Objective: the share of V replaced by Mo at which V2C (CdI2 type) has a mean nearest-neighbour distance of 2.020 Å, to within 0.005 Å. Method: OFR2 as implemented in VASP. Calculations are available only at the following settings: 0, 25, 50, 87.5 and 100 %.

At 25 %, the initial calculation yields 2.037 Å. Too high. To determine the trend, a second run is made at 87.5 %, yielding 2.084 Å. A straight line through the last two runs reaches the target at about 2 %. The nearest available setting, 0 %, gives 2.018 Å. As this is within tolerance of the target value, no further runs are needed.